**Finding a crystal with a set transverse speed of sound among crystals with the cubic Laves structure**

I searched 10 crystals with the cubic Laves structure for one with a transverse speed of sound of 1.2 km/s, allowing 0.1 km/s either way. The transverse speed of sound of each candidate came from a separate SevenNet-0 calculation in SevenNet 0.13.0.

What we did know from the start is the mean atomic mass of each crystal:

| candidate | mean atomic mass (u) |
|---|---|
| ZrMn2 | 67 |
| KP2 | 34 |
| KPb2 | 151 |
| ZrFe2 | 68 |
| GdCd2 | 127 |
| KSn2 | 92 |
| ScAl2 | 33 |
| NaBi2 | 147 |
| ZrV2 | 64 |
| ZrCo2 | 70 |

For crystals with the cubic Laves structure, earlier results suggest a trend: the mean atomic mass and the transverse speed of sound tend to move in opposite directions, so those with a higher mean atomic mass mostly have a lower transverse speed of sound. This guides which one to pick.

1. The search begins with KP2. Its transverse speed of sound is 3.0 km/s.
2. That is too high, so the next candidate should have a higher mean atomic mass: GdCd2, with a mean atomic mass of 127 u. It gives 1.3 km/s.

This is close enough to the target of 1.2 km/s, so the search ends here, after two runs.